We look for a crystal among 12 lead-doped crystals whose substitution energy is 2.08 eV, to within 0.10 eV. Each candidate is calculated in turn with PBE, using VASP 6.6.1. The following table lists the distance to the site's neighbours of each candidate, taken from earlier calculations.

| candidate | crystal structure | defect | mean distance to neighbours (Å) |
|---|---|---|---|
| CaAl2InAs | P3m1 | Pb-doped, cell of 30 atoms | 2.9337 |
| Al2CdTe4 | I-4 | Pb-doped, cell of 35 atoms | 3.0346 |
| PdSbS | P2_13 | Pb-doped, cell of 24 atoms | 2.7446 |
| GaCuTe2 | R-3m | Pb-doped, cell of 28 atoms | 3.0734 |
| ZnAl | R-3m | Pb-doped, cell of 32 atoms | 3.0419 |
| Al3GaInN5 | R3m | Pb-doped, cell of 40 atoms | 2.2426 |
| Na3Sb | P6_3/mmc | Pb-doped, cell of 24 atoms | 3.4692 |
| In2Ge2O7 | Fd-3m | Pb-doped, cell of 44 atoms | 2.2913 |
| La2AgIrSb2 | R3m | Pb-doped, cell of 24 atoms | 3.2658 |
| Al2GaP3 | P3m1 | Pb-doped, cell of 24 atoms | 2.6726 |
| Ta2Al5Ag | P4/mmm | Pb-doped, cell of 32 atoms | 2.9215 |
| KSrVO4 | Pnma | Pb-doped, cell of 28 atoms | 2.6647 |

Earlier results for lead-doped crystals show that those with a larger distance to the site's neighbours mostly have a lower substitution energy. This guides the choice of the next candidate. A first calculation, for Pb-doped Al3GaInN5, yields 2.40 eV. Since the value is too high, the next candidate is Pb-doped In2Ge2O7, with a larger distance to the site's neighbours of 2.2913 Å. Its result is 2.04 eV. This crystal is the one sought, and the search ends with two runs in total.